## Searching crystals of three elements for a target volume per atom

We seek a crystal among 15 crystals of three elements with a volume per atom of 11.098 Å³, within 0.600 Å³. The volume per atom is computed for one candidate at a time. The calculations use SevenNet-l3i5 in SevenNet.

For every candidate, the mean atomic mass is already known. It is listed below.

```
candidate  structure  mean atomic mass (u)
Y2InCu        P4/mmm                 89.04
Ge2SnO6         C222                 40.00
KTlCl2        P4/mmm                 78.59
B7SbN6         I-4m2                 20.11
Mg3ZnS4           Cm                 33.32
GaInO3            Cm                 46.51
LiCu2F6         P321                 27.56
TaBiO4          Cmmm                 75.65
HfMoO5            Pm                 50.63
Ga2PbO4           Cc                 58.66
Mg4Zn3O7          Cm                 28.95
ZnCo2Ge      Heusler                 63.97
AgPd2Sn      Heusler                109.86
Sn4PbS5       I4/mmm                 84.23
ScTaO4        Cmc2_1                 48.32
```

The choice rests on earlier results for crystals of three elements. There, a higher mean atomic mass mostly comes with a larger volume per atom.

The search begins with ScTaO4. It gives 13.099 Å³.

The result lies above the target. So we move to a lower mean atomic mass. Ge2SnO6, with 40.00 u, gives 18.689 Å³.

This result of Ge2SnO6 runs against the guide. So the mean atomic mass is not the only thing that counts. We go on with the search. Because the result was too high, I looked for a lower mean atomic mass and chose B7SbN6 at 20.11 u. I got 7.316 Å³.

The linear estimate from the last two results is a mean atomic mass of about 26.72 u. The closest remaining candidate is LiCu2F6, with 27.56 u. Its result is 10.834 Å³.

Target reached: LiCu2F6 gives 10.834 Å³. In total, four runs were made.